We look for the share of S replaced by Se at which SrS (rock salt) has a longitudinal speed of sound of 4.0 km/s, within 0.1 km/s, using PET-OMAD-S in UPET. The set of possible settings is limited to 0, 25, 50, 75 and 100 %.

The first run, at 50 %, gives 4.6 km/s.
The value is above the target. Since one run gives no direction, we try 25 % next, which gives 4.7 km/s.
The result moved further from the target. Going the other way, to 75 %, gives 4.4 km/s.
We are closer, but not there yet. Going further, to 100 %, gives 4.0 km/s.
The result lies within the tolerance, and the search is done after four runs.